Which of 12 crystals that contain fluorine has an effective hole mass of 1.44 mₑ, to within 0.10 mₑ? Each candidate is calculated in turn with SCAN in VASP.

For reference, the table below lists the band gap of every candidate from previous calculations.

```
candidate         band gap (eV)
La2HSeSF (P3m1)             2.3
ScH2F (P4/mmm)              2.7
La2HS2F (P-6m2)             2.4
KAlF4 (I-4m2)               7.5
Na2PtF6 (P-3m1)             3.0
KScF4 (I-4m2)               6.4
RbZn2BO3F2 (R32)            4.0
CsKH2F4 (I422)              7.2
CsGaF4 (I-4m2)              6.5
La2HSe2F (P-6m2)            2.3
KGaF4 (I-4m2)               6.1
CsHF2 (I4/mcm)              7.3
```

For crystals that contain fluorine, previous results suggest that the effective hole mass is mostly larger when the band gap is larger, and the candidates are chosen with this in mind.

Starting with RbZn2BO3F2, the result is 2.01 mₑ. Since this lies above the target, the next candidate is Na2PtF6, with a smaller band gap of 3.0 eV. It gives 3.21 mₑ. Against expectation, the value for Na2PtF6 is further from the target, so the band gap is only part of the picture. As the result is too high, the search moves to a smaller band gap, choosing La2HSeSF (2.3 eV). This gives 1.40 mₑ. This is the crystal being sought, so the search ends here.